I had 14 crystals of space group P-6m2 and wanted one with a degree of spin polarisation near the Fermi level of 77.1 %, give or take 3.0 %. Using PBE in CP2K 2026.2, I calculated the degree of spin polarisation near the Fermi level for one candidate after another.

Each candidate's mean atomic mass was available before the search:

```
candidate	mean atomic mass (u)
Mn6GaSn	64.76
CoBC	27.25
CrWSb2	119.84
Co2NiCu	60.03
Fe2GeP	53.82
Fe2SbP	66.11
Cr2TeSe	77.64
Mn6AlSn	59.42
Mn6InSn	70.39
Co3Ge2	64.41
Li2MnZnO4	24.77
BaSrV2S6	51.92
Fe2BiP	87.91
FeBC	26.22
```

Among crystals of space group P-6m2, earlier results suggest that a higher mean atomic mass mostly goes with a lower degree of spin polarisation near the Fermi level. That gave me a way to choose.

The first candidate is Fe2GeP, and its degree of spin polarisation near the Fermi level comes out as 35.9 %.

The result is below the target, so I picked Li2MnZnO4, whose mean atomic mass is lower at 24.77 u. It gives 99.5 %.

Drawing a straight line through the last two results, I expect the target near a mean atomic mass of 35.00 u. The closest candidate left is CoBC, at 27.25 u, which gives 88.1 %.

The result is above the target, so I picked BaSrV2S6, whose mean atomic mass is higher at 51.92 u. It gives 78.4 %.

So this is the crystal the search was meant to find.